Which share of Tl replaced by Rb gives GaTlTeSe (Fmmm) a volume per atom of 30.353 Å³, within 0.100 Å³? Runs with PBEsol in VASP are used to find it. Runs are available only at 0, 25, 50, 75 and 100 %.

Run one is at 75 % and gives 29.600 Å³.

This is too low. One run does not show which way to go, so a second run is made at 100 %. It gives 30.422 Å³.

The target of 30.353 Å³ is reached within the tolerance. The search ends here after two runs.